For AlSb (zinc blende), the share of Al replaced by In giving a lattice parameter a of 6.2464 Å within 0.0200 Å is sought through PBE calculations in SIESTA. The accessible settings are limited to 0, 25, 50 and 75 %.

Initially, at 50 %, the value is 6.4457 Å. This is too high, and one run does not indicate the direction, so a second run at 25 % follows. It gives 6.3467 Å.

Further along, at 0 %, the result is 6.2504 Å. With 6.2504 Å at 0 %, the target of 6.2464 Å is reached in three runs.